Question: at which strain along [100] under uniaxial stress does SiGe3O8 (P2) reach a density of 5.550 g/cm³, to within 0.006 g/cm³? The answer comes from PBE calculations run in VASP 6.6.1. The available runs cover 0, +1.5, +3 and +4.5 %, and nothing in between or beyond.

We start at 0 %, which gives 5.680 g/cm³.
So far the result is too high. We know that stretching a crystal usually lowers its density, so the search moves to +3 %. That run gives 5.595 g/cm³.
Drawing a straight line through the last two results puts the target near +4.6 %. The nearest setting we can use is +4.5 %, with a result of 5.551 g/cm³.
That is within the tolerance, so the search stops here.

The table below lists every run from the text above, from first to last.

| strain (%) | density (g/cm³) |
|---|---|
| 0 | 5.680 |
| 3 | 5.595 |
| 4.5 | 5.551 |